**Finding the biaxial strain in the (0001) plane that gives GeTe (R3m) a chosen band gap**

The task is to find the biaxial strain in the (0001) plane at which GeTe (R3m) has a band gap of 0.35 eV, within 0.03 eV, using LDA in Elk. These calculations use structures previously relaxed with r2SCAN. The choice is limited to -2, -1, 0, +1 and +2 %, since runs are possible only there.

At −2 %, the first run gives 0.30 eV. Too low at the end of the range: the first run leaves only one side to search. Running 0 % next gives 0.50 eV. Between −2 % and 0 % the target must be crossed, so −1 % comes next. It gives 0.43 eV. The search ends without a match. Settings −2 % and −1 % are neighbours whose results enclose 0.35 eV, yet both miss the tolerance. The best available is −2 % (0.30 eV), and interpolating between the two gives about −1.6 %.